**Matching a wanted change in volume per atom within point defects in crystals that contain arsenic**

The 8 point defects in crystals that contain arsenic are searched for a change in volume per atom of 5.884 %, within 0.100 %, by calculating one candidate at a time with revTPSS in VASP.

Values of distance to the site's neighbours for the candidates, taken from earlier calculations:

| candidate | crystal structure | defect | mean distance to neighbours (Å) |
|---|---|---|---|
| Ga5Sb2As2P | Imm2 | 20% Pb | 2.9782 |
| Al3Ga2As3P2 | Cm | 16.7% Si | 2.3670 |
| GaAs | zinc blende | 25% Si | 2.4020 |
| Al5AsP4 | R3m | 20% Ge | 2.3731 |
| Al3Ga3AsP5 | P1 | Pb-doped, cell of 36 atoms | 2.6993 |
| TaAs | I4_1md | Sn-doped, cell of 36 atoms | 2.7138 |
| GaInSbAs | P3m1 | Pb-doped, cell of 32 atoms | 2.8521 |
| Al2Ga3Sb4As | Imm2 | 25% Se | 2.5315 |

The choice is guided by earlier results for point defects in crystals that contain arsenic: where the distance to the site's neighbours is larger, the change in volume per atom is mostly larger as well. The search starts with Pb-doped Al3Ga3AsP5, whose change in volume per atom comes out as 2.470 %. The result is too low, so Ga5Sb2As2P with 20% Pb follows, with a larger distance to the site's neighbours of 2.9782 Å. It yields 5.944 %. This crystal meets the target 5.884 % within the tolerance and ends the search after two runs.